Finding the biaxial strain in the (100) plane that gives Ta2O5 (Pmm2) a chosen volume per atom

For Ta2O5 (Pmm2), a volume per atom of 13.231 Å³ is targeted, with a tolerance of 0.040 Å³. The biaxial strain in the (100) plane is varied, and each setting is calculated with PBE in VASP 6.6.1. Only the settings 0, +1, +2 and +3 % are accessible in the calculations.

The first run, at 0 %, gives 12.759 Å³.

It is known that stretching a crystal usually gives it more volume. With the current value too low, this fixes the side on which the next setting lies. The run at +2 % gave 13.231 Å³. With this result, the target of 13.231 Å³ is met within the tolerance. The search is complete.